Target: transverse speed of sound of 3.58 km/s, tolerance 0.04 km/s, among 8 crystals that contain nickel. Transverse speed of sound is computed per candidate, using MACE-MPA-0 in MACE. Known mean atomic mass for each candidate:

<table>
<tr><th>candidate</th><th>structure</th><th>mean atomic mass (u)</th></tr>
<tr><td>HfCoNi2Si4</td><td>Pm</td><td>58.4</td></tr>
<tr><td>NiAgPt2</td><td>P4/mmm</td><td>139.2</td></tr>
<tr><td>Ni2PtRuSi2Ge2</td><td>P1</td><td>76.9</td></tr>
<tr><td>LiZr2InNi</td><td>Cmmm</td><td>72.6</td></tr>
<tr><td>NiCuIr</td><td>P3m1</td><td>104.8</td></tr>
<tr><td>NiCu3</td><td>Cu3Au type</td><td>62.3</td></tr>
<tr><td>Al2Ni</td><td>antifluorite</td><td>37.6</td></tr>
<tr><td>MnNi6Sn</td><td>P4/mmm</td><td>65.7</td></tr>
</table>

Earlier results for crystals that contain nickel show that a higher mean atomic mass mostly comes with a lower transverse speed of sound. This guides the choice of candidate.

Starting point HfCoNi2Si4, result 2.75 km/s. This lies below the target. A crystal with a lower mean atomic mass is tried next: Al2Ni, at 37.6 u. The result is 3.55 km/s. Target met. This crystal ends the search after two runs.